### Matching the volume per atom of Mg2Ge (antifluorite) to a target through the share of Ge replaced by Si

Using UPET and PET-MAD-S 1.6, we sought the share of Ge replaced by Si at which the volume per atom of Mg2Ge (antifluorite) comes to 21.301 Å³, with a tolerance of 0.020 Å³. The calculations are limited to 0, 25, 50, 75 and 100 %.

First result: 21.210 Å³, at 75 %.
This falls short of the target, but a single run cannot show the direction. At 50 %, the second run yields 21.296 Å³.
The result is within tolerance, which ends the search after two runs.